Screening crystals that contain palladium by elastic constant C33

The task: find one of 11 crystals that contain palladium whose elastic constant C33 is 144 GPa, within 9 GPa. We calculate candidates one by one with MACE-MPA-0 in MACE.

We already know the formation energy of every candidate from earlier calculations. Here they are.

| candidate | formation energy (eV/atom) |
|---|---|
| FeCo2Pd2 (I4/mmm) | 0.02 |
| MnPdSi (P-62m) | −0.45 |
| FePd (R-3m) | 0.01 |
| CoCuPd (P-3m1) | 0.11 |
| Fe4Pd (R-3m) | 0.06 |
| Ba2PdPbO4 (I4/mmm) | −1.75 |
| CaGa2CdPd (P4/nmm) | −0.53 |
| CoNiPd (P3m1) | 0.08 |
| CoPdSn4 (P4/mmm) | −0.23 |
| BaLiPdH3 (P6_3/mmc) | −0.47 |
| Cu2Ag3PdSn2 (R3m) | 0.00 |

Earlier results for crystals that contain palladium show that those with a higher formation energy mostly have a higher elastic constant C33. We use this to guide the choice.

We start with CoPdSn4. The result is 132 GPa. Below the target. Next comes FePd, with a higher formation energy of 0.01 eV/atom. It gives 323 GPa. The last two results give a linear estimate: a formation energy of about −0.21 eV/atom. We take Cu2Ag3PdSn2, at 0.00 eV/atom, as the nearest remaining candidate. It gives 139 GPa. This crystal meets the target. No further calculation is needed.